Among 10 crystals of space group P-6m2 that contain bromine, we look for one with an electronic permittivity of 5.61, to within 0.04. Each candidate is calculated in turn with PBEsol, using VASP 6.6.1. The following table lists the band gap for each candidate, taken from earlier calculations.

| candidate | band gap (eV) |
|---|---|
| Cs2Mg2I3Br3 | 3.5 |
| Cs3BrCl2 | 4.5 |
| CsRbZn2Br6 | 3.1 |
| Na3BrCl2 | 3.8 |
| CsRbMg2I3Br3 | 3.3 |
| K3IBr2 | 3.5 |
| Mg2BrCl3 | 2.9 |
| Ca2BrCl3 | 4.0 |
| Rb2Mg2I3Br3 | 3.2 |
| Tl3IBr2 | 1.6 |

In earlier results for crystals of space group P-6m2 that contain bromine, the band gap and the electronic permittivity mostly move in opposite directions: a larger band gap tends to come with a lower electronic permittivity. This informs which candidate we take.

The first candidate is Rb2Mg2I3Br3, and its electronic permittivity comes out as 3.36.

The value falls short, so we go to Tl3IBr2, whose band gap of 1.6 eV is smaller. We obtain 5.59.

That matches the target of 5.61, so this crystal is the one sought.